# Target formation energy within crystals that contain cadmium

Among 11 crystals that contain cadmium, one with a formation energy of -0.4158 eV/atom, within 0.0600 eV/atom, is sought. Each candidate gets its own SevenNet-l3i5 calculation in SevenNet. Known volume per atom of the candidates, taken from earlier calculations:

| candidate | volume per atom (Å³) |
|---|---|
| CaCdSi2O6 (C2/c) | 12.74 |
| Cd4Si3GeAs4P4 (P1) | 23.66 |
| Cd3CuSn2O8 (Pm) | 12.95 |
| ZnGa4CdO8 (F-43m) | 11.41 |
| Sr2Cd5Ag5 (P-6m2) | 24.26 |
| CdBiO3 (R3) | 15.15 |
| CdPtPb (P-43m) | 24.82 |
| CdHgO2 (P3m1) | 17.82 |
| LaCdCuPd (F-43m) | 21.20 |
| Zn3CdO4 (Amm2) | 14.12 |
| Zn5Cd3O8 (Pm) | 14.03 |

The choice follows earlier results for crystals that contain cadmium: those with a larger volume per atom mostly have a higher formation energy as well. Starting with CdPtPb: -0.2116 eV/atom. Since the value is too high, Cd4Si3GeAs4P4 is tried next for its smaller volume per atom of 23.66 Å³. It gives -0.1607 eV/atom. Against the rule of thumb, Cd4Si3GeAs4P4 moved the result away from the target. So the volume per atom is not the only factor. Searching on. Since the value is too high, LaCdCuPd is tried next for its smaller volume per atom of 21.20 Å³. It gives -0.4320 eV/atom. This is the crystal sought, and the search ends.